# Finding the thickness of a hydrogen-capped film with (001) faces that gives Si (diamond) a chosen electron affinity

This entry seeks the thickness of a hydrogen-capped film with (001) faces at which Si (diamond) has an electron affinity of 3.469 eV. A deviation of 0.030 eV is accepted. The runs use PBEsol in VASP 6.6.1. Only the settings 5.4, 10.9, 16.3 and 21.7 Å are available for runs.

Starting at 16.3 Å gives a value of 4.043 eV. The result is too high. A second point is needed to find the direction. At 5.4 Å the value is 3.463 eV. The result matches the target of 3.469 eV within the tolerance. The search stops after two runs.